A value of the strain along the line at right angles to a shortest lattice vector under uniaxial stress is sought for which TiCoBr2O2 (single layer) has a film height of 5.512 Å, within 0.004 Å. The film height is calculated with SevenNet-l3i5 using SevenNet. Runs are limited to the following settings: -2, -1, 0, +1 and +2 %.

Starting at +2 %, the calculation yields 5.496 Å. At the outermost setting used in the first run, the value came out too low, which leaves only the settings on one side. Of these, 0 % is taken next and gives 5.535 Å.

The last two runs, joined by a straight line, put the target at roughly +1.2 %. The run is made at +1 %, the nearest available setting, and gives 5.514 Å. With this result inside the tolerance, the search is complete after three runs.